# Finding the pressure that gives HgSnTeSe (Ima2) a desired lattice parameter b

Using CP2K with PBE, we looked for the pressure at which HgSnTeSe (Ima2) attains a lattice parameter b of 7.434 Å, accepting results within 0.020 Å. Runs are available at 0, 1.5, 3 and 6 GPa and at no other settings.

Beginning at 6 GPa, we find 7.339 Å. The value so far is too low. Since pressure usually shortens the lattice parameters, the next run moved to 3 GPa, which gave 7.381 Å. A straight line through the last two runs reaches the target at about −0.8 GPa. The nearest available setting is 0 GPa, which gives 7.719 Å. Between 0 GPa and 3 GPa the result passes the target. A run at 1.5 GPa, within that range, gives 7.446 Å. This is within the tolerance of the target value, so the search ends here after four runs.

For reference, every run discussed so far is collected below in the order it was made.

\begin{tabular}{lr}
\hline
pressure (GPa) & b (Å) \\
\hline
6 & 7.339 \\
3 & 7.381 \\
0 & 7.719 \\
1.5 & 7.446 \\
\hline
\end{tabular}